Using EAM in LAMMPS 22 Jul 2025, I look for the share of Ag replaced by Pd at which Ag (fcc) reaches a Young's modulus of 110 GPa, within 3 GPa. Runs are available at 0, 25, 50, 75 and 100 % and at no other settings.

Run one, at 100 %: 137 GPa. My first run used the setting at one end of the range, and its result came out too high. That leaves only settings on one side, so I ran 50 % next, which gives 109 GPa.

This meets the target within the tolerance, which ends the search after two runs. By interpolation, the setting for exactly 110 GPa is about 51.8 %.